Which of 15 crystals that contain gallium reaches a band gap of 2.577 eV, to within 0.200 eV? Candidates are calculated in turn with HSE06 in VASP 6.6.1. Geometries come from a separate, earlier relaxation with r2SCAN+rVV10.

Each candidate comes with a known mean atomic mass, listed here.

<table>
<tr><th>candidate</th><th>structure</th><th>mean atomic mass (u)</th></tr>
<tr><td>GaIn2N3</td><td>Cmcm</td><td>57</td></tr>
<tr><td>GaIn7TeSe7</td><td>P3m1</td><td>97</td></tr>
<tr><td>Ga3AsSeS2</td><td>Cm</td><td>61</td></tr>
<tr><td>GaB2N3</td><td>Cmcm</td><td>22</td></tr>
<tr><td>Ga5BN6</td><td>P-62m</td><td>37</td></tr>
<tr><td>GaIn7WSe7</td><td>P3m1</td><td>101</td></tr>
<tr><td>GaS</td><td>R-3m</td><td>51</td></tr>
<tr><td>GaN</td><td>P-6m2</td><td>42</td></tr>
<tr><td>GaGe2SbTe5</td><td>R3m</td><td>108</td></tr>
<tr><td>GaBPN</td><td>Pmm2</td><td>31</td></tr>
<tr><td>Ga2Fe2O5</td><td>P-3m1</td><td>37</td></tr>
<tr><td>Ga2Ge2Se5</td><td>P-3m1</td><td>76</td></tr>
<tr><td>GaB2N3</td><td>Amm2</td><td>22</td></tr>
<tr><td>Ga2BN3</td><td>Amm2</td><td>32</td></tr>
<tr><td>Ga4GeTe6S</td><td>P-3m1</td><td>96</td></tr>
</table>

Among crystals that contain gallium, a higher mean atomic mass mostly goes with a smaller band gap, according to earlier results. The search uses this trend to pick the next candidate. For GaIn7WSe7, the first candidate, the result is 0.000 eV. This is too low, so a crystal with a lower mean atomic mass is next: GaS, with 51 u. It gives 2.433 eV. This is the crystal sought, and the search ends.